In this exercise, we look for the strain along [001] under uniaxial stress at which TiAlCo2 (P4/mmm) has a volume per atom of 12.35 Å³, to within 0.01 Å³. The calculations use SevenNet-0 in SevenNet. In this exercise, calculations are limited to -2.4, -1.6, -0.8 and 0 %.

The calculation at 0 % comes out at 12.43 Å³.

At this point the result is too high, and stretching a crystal usually gives it more volume. The search therefore continues with -1.6 %, which yields 12.35 Å³.

That is close enough to the target of 12.35 Å³, and we stop after two runs.